# A screen of crystals of four elements for a chosen band gap

The question was which of 12 crystals of four elements had a band gap of 2.39 eV, within 0.08 eV. We calculated the band gap one candidate at a time, with G0W0@PBEsol in VASP 6.6.1. The crystal structures had been relaxed with PBE+D3(BJ) before these calculations. For each candidate, the mean atomic mass was known in advance. The table gives it.

| candidate | structure | mean atomic mass (u) |
|---|---|---|
| YBiTeO2 | I4mm | 91.50 |
| Al4TeSe2S | P3m1 | 53.19 |
| VInP2I2 | Pm | 80.25 |
| WMoSe2S2 | R3m | 83.64 |
| MgAl2SiO6 | P-3m1 | 20.23 |
| VInP2Br2 | Pm | 64.59 |
| BiAsTeSe2 | R3m | 113.89 |
| BiSb3Te2Se4 | Pm | 114.53 |
| AlB3PN3 | Pmm2 | 16.55 |
| BiSbTeSe2 | R3m | 123.26 |
| InSbTe2S | R3m | 104.77 |
| Ga3InTeSe3 | P3m1 | 86.06 |

For crystals of four elements, earlier data linked mean atomic mass and band gap. A higher mean atomic mass mostly came with a smaller band gap. That guided which candidate we tried. The search began with VInP2Br2, which gave 0.34 eV. That was too low. So a crystal with a lower mean atomic mass came next: AlB3PN3, with 16.55 u. It gave 2.35 eV. That result lay within the tolerance. This was the crystal looked for, found after two runs.